Which of 10 crystals of four elements has an effective hole mass of 0.4 mₑ, within 0.1 mₑ? The effective hole mass is calculated for one candidate at a time with r2SCAN in VASP. All structures are those obtained by prior relaxation with PBE. Earlier calculations give the following band gaps for the candidates.

| candidate | band gap (eV) |
|---|---|
| AlGa2BP4 (Pm) | 0.979 |
| HfSiSn2O8 (Immm) | 2.504 |
| Cd4Te2SeS (Pm) | 0.549 |
| SiGeSn2O8 (Pm) | 1.864 |
| ScInGe2O7 (C2) | 3.352 |
| Li6S2ICl (P4/mmm) | 4.241 |
| SrSi2PbO6 (P4/mmm) | 2.467 |
| Y6TaNbO14 (C2/m) | 3.388 |
| Al4SbAsP2 (Pmm2) | 0.857 |
| LuYSc2O6 (Pm) | 3.531 |

Candidates are selected according to a trend among crystals of four elements: earlier results show that a larger band gap mostly goes with a larger effective hole mass.

Starting with Li6S2ICl, the result is 1.0 mₑ.

The value is too high. ScInGe2O7 is calculated next, because its band gap of 3.352 eV is smaller. The result is 1.6 mₑ.

With ScInGe2O7 the result moved away from the target, so band gap is an imperfect guide. To lower the result, Al4SbAsP2, with a smaller band gap of 0.857 eV, is calculated next: 0.4 mₑ.

This crystal is therefore the one sought, and the search ends.